Which strain along [001] under uniaxial stress brings the volume per atom of InAgSe2 (I-42d) to 27.230 Å³, within 0.005 Å³? Calculations with PBEsol, done in GPAW 26.7.0, settle this. The choice of setting is limited to 0, +0.8, +1.6 and +2.4 %.

First run at +0.8 %. Result: 27.265 Å³. The value so far is too high. Since stretching a crystal usually gives it more volume, the next setting is 0 %. It gives 27.233 Å³. The target 27.230 Å³ is met within the tolerance. The search ends here.